Matching a wanted mean nearest-neighbour distance within crystals that contain aluminium

Among 13 crystals that contain aluminium, one with a mean nearest-neighbour distance of 2.719 Å, within 0.010 Å, is sought. Candidates are calculated one at a time with RPBE in SIESTA 5.4.2.

Each candidate's mean atomic mass is known beforehand and listed below.

\begin{tabular}{lrr}
\hline
candidate & structure & mean atomic mass (u) \\
\hline
TiAl2W & I4/mmm & 71 \\
Al2GaSb3 & P3m1 & 81 \\
Al3Cu & C2/m & 36 \\
NbAlRu2 & Heusler & 81 \\
Al3SbAs2 & P3m1 & 59 \\
Al6InSb7 & R3m & 81 \\
Al2NiRu & P4mm & 53 \\
AlCuIrRu & P4mm & 96 \\
Al2Ni & Immm & 38 \\
Al5NiCu2Rh2 & C2/m & 53 \\
AlP & zinc blende & 29 \\
AlGa6InP8 & Pm & 50 \\
Al5AgSe8 & F-43m & 62 \\
\hline
\end{tabular}

In earlier results for crystals that contain aluminium, the mean nearest-neighbour distance is mostly larger where the mean atomic mass is higher. Candidates are chosen accordingly.

Starting with Al3SbAs2 gives 2.543 Å.

Too low, hence a higher mean atomic mass. Al2GaSb3, at 81 u, gives 2.725 Å.

This crystal meets the target 2.719 Å within the tolerance and ends the search after two runs.